### Matching a required volume per atom of TiReSeS3 (P3m1) through the biaxial strain in the (0001) plane

Using PBE+D3(BJ) in VASP, we searched for the biaxial strain in the (0001) plane at which the volume per atom of TiReSeS3 (P3m1) came to 17.45 Å³, within 0.06 Å³. We were able to run the calculations at -3, -2, -1 and 0 % and at no other settings.

At -1 %, the first calculation gave 17.92 Å³. At this point the value was too high. From physics, stretching a crystal usually gives it more volume. Following this, -3 % was run next and gave 17.34 Å³.

Since the target fell between the values at -3 % and -1 %, I chose -2 %, which lies between them. This gave 17.62 Å³. The search stopped with no setting inside the tolerance. Between the neighbouring settings -3 % and -2 % the result passed 17.45 Å³, but neither point was near enough. The closest was -3 %, which gave 17.34 Å³. Drawing a straight line between the two results gave roughly -2.6 % for the target.